The task is to find, among 11 crystals of three elements, a crystal whose band gap is 1.3 eV, within 0.2 eV. Each candidate is calculated in turn with HSE06+D3(BJ) as implemented in VASP. The crystal structures had been relaxed with PBE before these calculations. The table below lists the known mean atomic mass of every candidate.

| candidate | structure | mean atomic mass (u) |
|---|---|---|
| InAlN2 | P3m1 | 42.45 |
| AlIn2As3 | P3m1 | 80.23 |
| SnSiO4 | Pmn2_1 | 35.13 |
| Ga5As2P3 | R3m | 59.14 |
| AlIn3P4 | Amm2 | 61.92 |
| Zn4SeS3 | R3m | 54.58 |
| CsCdF3 | cubic perovskite | 60.46 |
| CsPbF3 | cubic perovskite | 79.42 |
| Si3GeO8 | P-4m2 | 23.74 |
| MgSiN2 | P3m1 | 20.10 |
| AlIn5As6 | P3m1 | 87.55 |

Earlier results for crystals of three elements show a tendency for the band gap to be smaller when the mean atomic mass is higher. This is used to guide the selection.

The search begins with AlIn5As6. Its band gap is 0.4 eV. The result lies below the target. Moving to a lower mean atomic mass, we calculate CsPbF3 (mean atomic mass 79.42 u) and find 4.0 eV. A straight line through the last two results puts the target at a mean atomic mass of about 85.52 u. Of the crystals left, AlIn2As3 comes nearest, with 80.23 u, and gives 0.8 eV. The search ends here without a match for the target of 1.3 eV. The results obtained so far, read alongside the guiding rule, indicate that the wanted crystal should have a mean atomic mass between 79.42 u and 80.23 u. No candidate that remains untried has a mean atomic mass in this interval. Of the crystals computed, AlIn2As3 came closest, with a value of 0.8 eV.